# Which of the crystals that contain oxygen has the wanted minimum direct gap

Which of these 8 crystals that contain oxygen reaches a minimum direct gap of 4.2 eV? A miss of up to 0.1 eV is allowed. We compute the minimum direct gap of one candidate after another, using LDA in CP2K. We start from known values. Earlier calculations give the mean nearest-neighbour distance listed here for each candidate.

\begin{tabular}{lrr}
\hline
candidate & structure & mean nearest-neighbour distance (Å) \\
\hline
GaHO2 & Pmn2\_1 & 1.3783 \\
Na2AlGaO4 & P-3m1 & 1.9882 \\
CO2 & P3\_121 & 1.3846 \\
ZrO2 & P4\_2/mnm & 2.0793 \\
SiGeN2O & P2\_1 & 1.6823 \\
ZnAlGaO4 & R3m & 1.9125 \\
KLaO2 & R-3m & 2.5253 \\
KScTi2O6 & Amm2 & 1.9473 \\
\hline
\end{tabular}

We use a rule from earlier results for crystals that contain oxygen. A larger mean nearest-neighbour distance usually comes with a smaller minimum direct gap. This guides the choice.

We begin with KScTi2O6. It gives 3.0 eV.

Too low. The next candidate should have a smaller mean nearest-neighbour distance. We take SiGeN2O (1.6823 Å), which gives 4.2 eV.

That is the crystal we wanted. It took two runs.